Which of 11 crystals of three elements reaches a band gap of 2.74 eV, within 0.20 eV? To answer this, the band gap is calculated with LAK in VASP 6.6.1, one candidate after another. The geometries were not relaxed anew here, but taken from an earlier relaxation with PBEsol.

The mean atomic mass of each candidate is already known and is listed in the table below.

| candidate | mean atomic mass (u) |
|---|---|
| Cd2TeSe (R-3m) | 107.8 |
| HfWO5 (Pmc2_1) | 63.2 |
| NiAsTe (Immm) | 87.1 |
| InCuSn2 (Pmma) | 103.9 |
| ScTaO4 (Cmc2_1) | 48.3 |
| AlIn2N3 (C2/c) | 49.8 |
| HfSiC2 (P3m1) | 57.6 |
| YSc3O6 (R3) | 32.0 |
| LiPO3 (R-3c) | 17.2 |
| BaPd2P2 (P4/mmm) | 82.4 |
| BSbN2 (P3m1) | 40.1 |

Among crystals of three elements, a higher mean atomic mass has mostly gone together with a smaller band gap in earlier results, which provides a guide for the search. The search opens with YSc3O6, for which the band gap comes to 5.01 eV. Since this is too high, a crystal with a higher mean atomic mass is taken next: HfWO5, with a mean atomic mass of 63.2 u, which gives 2.69 eV. It follows that this is the crystal being looked for, found after two runs.